**Screening crystals of space group P6/mmm for maximum zone-centre phonon frequency without LO shift**

The aim is a crystal among 9 crystals of space group P6/mmm whose maximum zone-centre phonon frequency without LO shift is 579.80 cm⁻¹, within 20.00 cm⁻¹. The maximum zone-centre phonon frequency without LO shift is obtained with PBEsol in Quantum ESPRESSO for one candidate after another. Earlier calculations provide the mean nearest-neighbour distance of all candidates. They are listed here.

| candidate | mean nearest-neighbour distance (Å) |
|---|---|
| Hg | 3.034 |
| LaCu5 | 2.571 |
| SrPt6B2 | 2.239 |
| YPt6B2 | 2.227 |
| LiZn2 | 2.539 |
| SrZn5 | 2.691 |
| YSi2 | 2.583 |
| Li3As | 2.517 |
| MnB2 | 1.890 |

The choice among crystals of space group P6/mmm is guided by earlier results. Within crystals of space group P6/mmm, a larger mean nearest-neighbour distance mostly comes with a lower maximum zone-centre phonon frequency without LO shift.

The search starts with LiZn2, which gives 311.27 cm⁻¹. With the value too low, the next candidate is YPt6B2, with a smaller mean nearest-neighbour distance (2.227 Å). It yields 655.34 cm⁻¹. The last two results, joined by a straight line, point to a mean nearest-neighbour distance of about 2.295 Å. SrPt6B2, at 2.239 Å, is the closest left and gives 650.83 cm⁻¹. This is too high, so a crystal with a larger mean nearest-neighbour distance is next: Li3As, at 2.517 Å. It gives 495.10 cm⁻¹. The results so far and the rule guiding the search place the wanted crystal at a mean nearest-neighbour distance between 2.239 Å and 2.517 Å. No untried candidate falls in this range. The closest result was that of SrPt6B2, at 650.83 cm⁻¹.